EAM calculations in LAMMPS locate the biaxial strain in the (0001) plane that gives Ni4Pt (R-3m) a volume per atom of 11.92 Å³, within 0.03 Å³. We can run calculations only at -2, -1, 0, +1 and +2 %.

Starting at 0 %, the result is 11.63 Å³. The current result is too low, and stretching a crystal usually gives it more volume. The search therefore tries +2 % next and obtains 11.91 Å³. The run at +2 % returns 11.91 Å³, which meets the target of 11.92 Å³. We stop after two runs.